This section searches 9 point defects in crystals that contain arsenic for a defect formation energy of 2.34 eV, within 0.10 eV. Each candidate is calculated in turn with MACE-MPA-0 in MACE.

The outward shift of the neighbours of each candidate is known from earlier calculations. The table lists these values.

```
candidate   crystal structure                                             defect  mean outward shift of neighbours (Å)
LaCrAsS                P4/nmm                As-on-Cr antisite, cell of 32 atoms                                  0.31
In5SbAs3P                  Cm         As vacancy (site 2 of 3), cell of 29 atoms                                 −0.48
HfNi4As2             P4_2/mnm                Ni-on-Hf antisite, cell of 28 atoms                                 −0.02
AlGaAsP                  Pmm2                       As vacancy, cell of 31 atoms                                 −0.37
GaBAs2                    R3m                As-on-Ga antisite, cell of 28 atoms                                  0.08
Al4Ga4AsP7               P3m1  Ga-on-Al antisite (site 1 of 4), cell of 48 atoms                                  0.00
CeNiAs               P6_3/mmc                       Ni vacancy, cell of 23 atoms                                 −0.05
B2AsP                   P-4m2                        B vacancy, cell of 31 atoms                                 −0.08
AlGa2AsP2                Imm2         Ga vacancy (next to 4 P), cell of 29 atoms                                 −0.11
```

Among point defects in crystals that contain arsenic, a larger outward shift of the neighbours mostly goes with a lower defect formation energy. The search uses this to pick candidates.

1. The Ga-on-Al antisite in Al4Ga4AsP7 is calculated first. It gives 0.40 eV.
2. The target is higher than this. A smaller outward shift of the neighbours is needed. The As vacancy in AlGaAsP, with −0.37 Å, yields 2.96 eV.
3. Too high a value calls for a larger outward shift of the neighbours. The next candidate is the Ga vacancy in AlGa2AsP2, at −0.11 Å. The result is 3.16 eV.
4. The value for the Ga vacancy in AlGa2AsP2 moved away from the target. This shows that the outward shift of the neighbours is only part of the picture. The search proceeds. As the result was above the target, the next candidate needed a larger outward shift of the neighbours. The Ni-on-Hf antisite in HfNi4As2, with −0.02 Å, gave 2.34 eV.

The tolerance is met. The search ends after four runs.